The biaxial strain in the (001) plane is adjusted until the Debye temperature of Si (diamond) lies within 0.6 K of 613.8 K. Each run uses PBEsol as implemented in Quantum ESPRESSO. The available runs cover the settings -1.2, 0, +1.2 and +2.4 %. No other setting can be run.

Starting at 0 %, the calculation returns 624.8 K. The value exceeds the target. A second setting, +1.2 %, is tried to see how the result responds. It gives 622.5 K. A larger step in the same direction is needed. The run at +2.4 % gives 613.9 K. The target was 613.8 K, and this result lies within the tolerance. The search therefore ends.